Calculations with LAK in VASP 6.6.1 were used to establish the biaxial strain in the (001) plane at which Mn3SnC (Pm-3m) attained a net spin moment per atom of 1.769 μB, with a tolerance of 0.004 μB. Before the properties were calculated, each structure had been relaxed at the PBE level. The grid of settings comprised -2, -1, 0, +1 and +2 % only.

The search began at −1 %, where the value was 1.735 μB.

The result fell short of the target. With only one point available, the direction of change was unknown, and a further run at −2 % gave 1.700 μB.

The straight line through the previous two runs crossed the target at about 0.0 %. At 0 %, the setting nearest to this, the value was 1.760 μB.

Proceeding further in the same direction, to +2 %, gave 1.796 μB.

Because the target fell between the results for 0 % and +2 %, the search continued at +1 %, which lies between them. The result was 1.782 μB.

No available setting reproduced the target of 1.769 μB within the tolerance. It lay between the results for the neighbouring settings 0 % and +1 %. The better of these was 0 %, with 1.760 μB, and a straight line through both results crossed the target at approximately +0.4 %.